### Which of the crystals of space group Cmcm that contain palladium has the density of states near the Fermi level we need

The question was which of 8 crystals of space group Cmcm that contain palladium has a density of states near the Fermi level of 1.51 states/eV per atom, to within 0.02 states/eV per atom. I calculated the density of states near the Fermi level for one candidate at a time with r2SCAN in VASP 6.6.1. For each candidate, the volume per atom is known from earlier work, and I've listed it below.

```
candidate  volume per atom (Å³)
SrPdS2O                    18.7
LaPd                       25.6
Pd                         15.7
BaPdS2O                    20.3
SrPd                       27.3
CaPdS2O                    17.5
SrGa3Pd                    20.1
HfPd                       18.4
```

Past results for crystals of space group Cmcm that contain palladium show the volume per atom and density of states near the Fermi level moving in opposite directions for the most part, with a larger volume per atom generally meaning a lower density of states near the Fermi level. That shaped the order of the search.

The first candidate was CaPdS2O, with a density of states near the Fermi level of 0.45 states/eV per atom. Being below the target, this pointed towards a smaller volume per atom, so I took Pd next, with a volume per atom of 15.7 Å³, and got 1.51 states/eV per atom. This crystal fits the target, so no further candidates needed checking.